In this exercise, we look for the pressure at which Al6CuRu2 (C2/m) has a mean nearest-neighbour distance of 2.5756 Å, to within 0.0030 Å. The calculations use PBEsol in SIESTA. In this exercise, calculations are limited to 0, 2.5, 5 and 10 GPa.

Our first run is at 0 GPa. The result is 2.5824 Å. At this point the result is too high, and pressure usually brings the atoms closer together. The search therefore continues with 2.5 GPa, which yields 2.5698 Å. The target of 2.5756 Å sits between the results for 0 GPa and 2.5 GPa, but no setting lies between these two, and neither result is within the tolerance. The closest is 2.5 GPa, with 2.5698 Å. A straight line through both results hits the target at about 1.3 GPa.